**MoS2 (single layer): setting the minimum optical phonon frequency by biaxial strain in its plane**

The task: find the biaxial strain in its plane at which the minimum optical phonon frequency of MoS2 (single layer) comes to 236.77 cm⁻¹, within 1.00 cm⁻¹. The runs use MACE-MPA-0+D3(BJ) in MACE. Only a limited set of settings is available. It consists of 0, +1, +2 and +4 %.

At +2 %, the first run gives 247.56 cm⁻¹.

Too high, then. With one run, the direction is not yet clear. We try +4 % next and get 236.47 cm⁻¹.

The result matches 236.77 cm⁻¹ within the tolerance. We stop here.